I am looking for a crystal among 13 crystals of space group P6_3/mmc that contain lead whose volume per atom is 23.68 Å³, within 0.70 Å³. Each candidate is calculated in turn with PBE in VASP 6.6.1. The mean atomic mass of each candidate is already known and is listed below.

| candidate | mean atomic mass (u) |
|---|---|
| Mn6Sn3PbC | 82 |
| PbS | 120 |
| CaPb2 | 151 |
| MgAg2Pb | 112 |
| AlPbO2 | 67 |
| GaPbO2 | 77 |
| Nb2Co3Pb | 95 |
| ZnSiPb | 100 |
| AuPbO2 | 109 |
| LaCrPb | 133 |
| GdCuPb | 143 |
| GdZnPb | 143 |
| InSiPb | 117 |

The choice is guided by earlier results for crystals of space group P6_3/mmc that contain lead. In these, crystals with a higher mean atomic mass mostly also have a larger volume per atom. Starting with Mn6Sn3PbC, the volume per atom is 16.09 Å³. That is too low, so the next candidate should have a higher mean atomic mass: InSiPb, with 117 u. It gives 25.31 Å³. A straight line through the last two results puts the target at a mean atomic mass of about 111 u. Of those left, MgAg2Pb comes nearest (112 u). It gives 23.26 Å³. This is the crystal that was looked for, so the search ends here.